Finding the right pressure for the lattice thermal conductivity at 300 K of ZnO (wurtzite)

We looked for the pressure that brings the lattice thermal conductivity at 300 K of ZnO (wurtzite) to 41.51 W/(m K), with a tolerance of 0.30 W/(m K), using PBEsol in VASP. Our choice was restricted to the settings we could actually run, which were 0, 2.5, 5 and 7.5 GPa.

The run at 5 GPa comes out at 44.44 W/(m K). This is too high, and one run cannot tell us which way to go, so we tried 7.5 GPa next. It gives 41.41 W/(m K). With 41.41 W/(m K) at 7.5 GPa, the target is met. Altogether this took two runs.